Picking out one of the crystals of space group Amm2 by its maximum zone-centre phonon frequency without LO shift

Among 10 crystals of space group Amm2, we look for one with a maximum zone-centre phonon frequency without LO shift of 557.77 cm⁻¹, within 20.00 cm⁻¹. We calculate candidates one by one with MACE-MPA-0 in MACE 0.3.16. Previous calculations supply the volume per atom for all candidates, which the table shows.

| candidate | volume per atom (Å³) |
|---|---|
| PdPt5SiGe2 | 15.4 |
| BaCaSn2O6 | 14.2 |
| BaCaZr2O6 | 15.1 |
| CrNi2B3 | 8.1 |
| PdRu3Si4 | 13.5 |
| Al2GaInSbAs3 | 26.4 |
| Ta2CS | 14.3 |
| La2Al4Ni3Ag3 | 18.3 |
| Ta2Cu2P3Cl3 | 18.3 |
| Ta5Mo3N8 | 10.7 |

Earlier results for crystals of space group Amm2 show that those with a larger volume per atom mostly have a lower maximum zone-centre phonon frequency without LO shift. We use this to guide the choice.

Our first choice, Al2GaInSbAs3, yields 333.79 cm⁻¹.

Too low. A smaller volume per atom should help, so we try La2Al4Ni3Ag3 (18.3 Å³) and get 335.25 cm⁻¹.

That is too low, so we turn to a crystal with a smaller volume per atom: PdRu3Si4, with 13.5 Å³. It gives 357.77 cm⁻¹.

Since the value lies below the target, we move to a smaller volume per atom and take CrNi2B3, at 8.1 Å³. It yields 708.60 cm⁻¹.

Joining the last two results with a straight line, we expect the target near a volume per atom of 10.4 Å³. The nearest candidate left is Ta5Mo3N8, with 10.7 Å³. It yields 575.59 cm⁻¹.

This is the crystal we are looking for, so the search stops here.